**Which biaxial strain in the (001) plane gives Ti2SiGeO8 (Immm) the wanted volume per atom**

To find the biaxial strain in the (001) plane at which the volume per atom of Ti2SiGeO8 (Immm) is 9.64 Å³, within 0.01 Å³, I ran a series of calculations with PET-MAD-S 1.6 in UPET. The settings open to us are 0, +0.5, +1 and +1.5 %, and no other values can be run.

The first setting was 0 %, with a result of 9.47 Å³. Since the value was too low and stretching a crystal usually gives it more volume, the sensible next step was +0.5 %. It gave 9.56 Å³.

The last two runs, joined by a straight line, point to about +0.94 %. I ran the nearest setting available, +1 %, which came out at 9.64 Å³. Since this lies within the tolerance, the search was complete after three runs.